### Which of the crystals that contain nickel has the wanted quasiparticle mass enhancement

Here are 11 crystals that contain nickel. We want one whose quasiparticle mass enhancement comes to 1.196, within 0.040. Candidates are calculated one after another with PBEsol+DMFT in w2dynamics 1.1.5 on the bands of Quantum ESPRESSO 7.5. The crystal structures were relaxed beforehand with r2SCAN. DMFT describes the paramagnet at 600 K.

For each candidate, the maximum instantaneous d-shell moment comes from earlier calculations. They are listed below.

| candidate | structure | max. instantaneous moment of a d shell (μB) |
|---|---|---|
| CoNi2RuSi8 | R-3m | 1.342 |
| NbNi | Pmma | 1.758 |
| Ni3Mo | Pmmn | 1.794 |
| NiPdGe2 | P2_1/m | 0.988 |
| AlNi4 | I4/m | 1.002 |
| Al2CoNi5 | I4/mmm | 1.555 |
| Ni2Ir7 | P-31m | 1.071 |
| NiRu | P4/nmm | 1.587 |
| Ga4NiIr3 | Im-3m | 0.973 |
| Ni2W | Cmcm | 1.046 |
| CoNi3 | I4/mmm | 1.784 |

The choice of candidates draws on a trend seen in crystals that contain nickel. There, a larger maximum instantaneous d-shell moment mostly goes with a larger quasiparticle mass enhancement.

1. The search opens with NiPdGe2. Its quasiparticle mass enhancement is 1.120.
2. That is too low, so the next candidate should have a larger maximum instantaneous d-shell moment. The choice is Ni2W, whose maximum instantaneous d-shell moment is 1.046 μB. It gives 1.193.

This crystal is the one the search was looking for.